The question is at which pressure the minimum direct gap of BAs (zinc blende) reaches 3.81 eV, within 0.01 eV. I answered it with mBJ calculations in VASP. All geometries come from an earlier relaxation with PBEsol. We can run the calculations at 0, 3, 6, 9 and 12 GPa and at no other setting.

The first run, at 0 GPa, gives 3.79 eV. The first result, taken at the outermost setting, was under the target. The search can only move one way from there, so 6 GPa followed, giving 3.84 eV.

The straight line through the two most recent points crosses the target at about 2.4 GPa. Running at 3 GPa, the nearest option, gives 3.81 eV. This is close enough to 3.81 eV, and the search ends after three runs.